AM05 calculations in ABINIT locate the biaxial strain in the (001) plane that gives Li6AsClO5 (F-43m) a minimum direct gap of 3.765 eV, within 0.005 eV. Before these runs, PBEsol relaxes each crystal structure. The setup permits calculations at 0, +0.75, +1.5 and +2.25 % and at no other settings.

The first run, at 0 %, gives 3.836 eV. The search opens at the extreme end of the range, and the result there is too high. That leaves settings on one side only. We run +0.75 % next and obtain 3.802 eV. From the last two runs, a linear estimate gives about +1.57 %. The closest setting is +1.5 %, and it gives 3.768 eV. That meets the target of 3.765 eV within the tolerance, and the search stops.